## A search of crystals that contain tin for a given formation energy

Which of 16 crystals that contain tin has a formation energy of -1.52 eV/atom, within 0.10 eV/atom? The formation energy is calculated with PBEsol in the unnamed plane-wave code, one candidate at a time.

The table lists the volume per atom of each candidate from earlier calculations.

```
candidate           volume per atom (Å³)
Ti3Sn (Pm-3n)                     17.342
Zn2Sn2Sb3P (C2)                   28.559
PtSn (NiAs type)                  20.030
Li2SnF6 (P321)                    11.544
CdSn3Se4 (R-3m)                   25.346
Cu3Ag3Sn2 (P2_1/m)                16.140
BaSn5 (P6/mmm)                    28.981
ZrSnO4 (I4_1/a)                   11.361
Nb8Sn (I4/mmm)                    17.940
SnO2 (fluorite)                   10.953
AuSn (NiAs type)                  22.554
SiSnP2 (I-42d)                    20.675
CuSn2 (fluorite)                  21.744
Zr2TiSnO8 (Pmma)                  12.026
SrSnO3 (Pnma)                     13.225
Si3Ge2SnN8 (Cc)                   12.064
```

Among crystals that contain tin, those with a larger volume per atom mostly have a higher formation energy. We use this trend to choose the next candidate.

For the first candidate, Cu3Ag3Sn2, the formation energy is 0.01 eV/atom. This is too high. The next candidate should have a smaller volume per atom. SnO2, at 10.953 Å³, gives -1.51 eV/atom. This crystal meets the target. No further candidates are needed.